Among 14 crystals that contain indium, you look for a bulk modulus of 136 GPa, with a tolerance of 6 GPa. The calculations run one by one in SevenNet with SevenNet-l3i5. For each candidate we already know the mean nearest-neighbour distance from previous calculations, as the table shows.

```
candidate            mean nearest-neighbour distance (Å)
AlGa3In2Sb3As3 (P1)                                2.592
MgGaInO4 (Imma)                                    2.047
MgGaInO4 (R3m)                                     2.009
AlInMo6 (Pm-3)                                     2.533
MgInHC (P4/mmm)                                    2.154
Ga3In3TeSe5 (Pm)                                   2.830
YInSi2O7 (C2)                                      1.747
Sc2Al2InN5 (C2/m)                                  2.100
Sc3Al2InN6 (Cm)                                    2.154
InAs (zinc blende)                                 2.681
AlInCu3O6 (R3m)                                    1.956
Ba2VInO6 (Fm-3m)                                   2.151
Al5InSb2As4 (Pmm2)                                 2.556
Sc2GaInS6 (Cm)                                     2.414
```

Earlier results for crystals that contain indium show that a larger mean nearest-neighbour distance mostly goes with a lower bulk modulus. We use this to choose the next candidate.

MgGaInO4 (R3m) comes first, with a bulk modulus of 143 GPa.

The result lies above the target. You move to a larger mean nearest-neighbour distance and pick MgGaInO4 (Imma) (2.047 Å), which yields 143 GPa.

Too high, so you choose Sc2Al2InN5, whose mean nearest-neighbour distance is larger at 2.100 Å. The calculation gives 186 GPa.

Contrary to the rule, Sc2Al2InN5 moves away from the target. So the mean nearest-neighbour distance is only part of the picture, and the search goes on. Since the value exceeds the target, Sc2GaInS6 comes next, with a larger mean nearest-neighbour distance of 2.414 Å. It gives 39 GPa.

The value is too low. Next is MgInHC, whose mean nearest-neighbour distance of 2.154 Å is smaller, and the result is 70 GPa.

Too low, so you choose Ba2VInO6, whose mean nearest-neighbour distance is smaller at 2.151 Å. The calculation gives 137 GPa.

That matches the target of 136 GPa, and the search ends after six runs.